For CaH12Br2O6 (P321), the uniaxial stress is to be brought to 0.22 GPa, within 0.04 GPa, by choice of strain along [0001] under uniaxial stress. Each run is a calculation with LAK in VASP 6.6.1. The set of settings for which results can be obtained is limited to -1, -0.5, +0.5 and +1 %.

First run: +1 %, result 0.36 GPa. With the value too high, the next setting is chosen on the side indicated by physics: more stretching needs more tensile stress. This gives +0.5 %, with the result 0.19 GPa. With 0.19 GPa at +0.5 %, the condition is fulfilled after two runs. Interpolation places exactly 0.22 GPa at roughly +0.588 %.